**A screen of crystals that contain titanium by degree of spin polarisation near the Fermi level**

Among 8 crystals that contain titanium, the question is which has a degree of spin polarisation near the Fermi level of 99.0 %, within 3.0 %. To answer it, candidates are calculated in turn with PW91 in SIESTA. The crystal structures were relaxed beforehand with PBEsol, a different method from the one used for the values here.

Each candidate's mean atomic mass is known from the start and appears in the following table.

```
candidate             mean atomic mass (u)
BaTi3O6 (P4/mmm)                        38
TiBO3 (R-3c)                            21
CsTiBr3 (P6_3/mmc)                      84
TiVSi (half-Heusler)                    42
TiCo2Cu (P3m1)                          57
TiNbO4 (P-4m2)                          34
BaTiFe2O6 (P4/mmm)                      39
TiV2RuO6 (R3)                           35
```

To choose among the candidates, we use what earlier results for crystals that contain titanium show: a higher mean atomic mass mostly comes with a lower degree of spin polarisation near the Fermi level. First calculated is CsTiBr3, and the result is 81.9 %. The value is too low. A lower mean atomic mass should help, so TiCo2Cu (57 u) is next. Its result is 30.3 %. Contrary to the rule of thumb, TiCo2Cu takes the value further from the target. Clearly the mean atomic mass is not the only factor, and we go on. Since the result lies below the target, we turn to a crystal with a lower mean atomic mass. This is TiBO3, at 21 u, and it gives 100.0 %. The search ends with this crystal, after three runs.